Objective: identify which of 11 films that contain oxygen has an ionisation energy of 8.033 eV, within 0.100 eV. The ionisation energy is calculated for one candidate at a time with PBE+rVV10L in VASP. The geometries are those obtained from an earlier relaxation with PBEsol. Values of band gap for all candidates are available from earlier calculations and are given in the table.

| candidate | crystal structure | film | band gap (eV) |
|---|---|---|---|
| GeO2(001) | rutile | 5.8 Å | 2.262 |
| ZrGeO4(001) | I4_1/a | 7.9 Å | 3.834 |
| LiInO2(100) | I4_1/amd | 8.7 Å | 1.915 |
| SiO2(001) | P4_32_12 | 7.0 Å | 3.464 |
| MgTiBi2O6(11-20) | R-3 | 11.3 Å | 1.970 |
| Li2O(111) | – | 13 Å, Li at the surface | 2.866 |
| ScGa2InO6(10-10) | P-3m1 | 5.7 Å | 2.119 |
| ZrHfO4(010) | Pc | 10.1 Å | 3.430 |
| CoSbO4(110) | Imma | 6.3 Å | 0.568 |
| Al2O3(001) | C2/m | 21.9 Å | 2.856 |
| ZnO(10-10) | wurtzite | 8.4 Å | 0.990 |

Among films that contain oxygen, a larger band gap has mostly gone with a higher ionisation energy in earlier results. The next candidate is chosen on this basis.

Candidate 1: LiInO2(100). Calculated ionisation energy: 5.537 eV.

Below target. Selecting a larger band gap: SiO2(001), band gap 3.464 eV, result 8.077 eV.

This crystal meets the criterion, which concludes the search.